**Finding the share of Sc replaced by Y that gives Sc3AlInN5 (Imm2) a target density**

The task was to determine at which share of Sc replaced by Y Sc3AlInN5 (Imm2) has a density of 5.88 g/cm³ to within 0.04 g/cm³. I answered it with PBEsol runs in VASP 6.6.1. I can only run calculations at the following settings: 0, 33.3, 66.7 and 100 %.

At 0 %, the first result was 5.25 g/cm³. I started at the end of the available range and got a value that was too low. That leaves only the settings on one side, and I continued with 66.7 %, which gave 5.87 g/cm³. The result lies within the tolerance of the target, so no further runs are needed.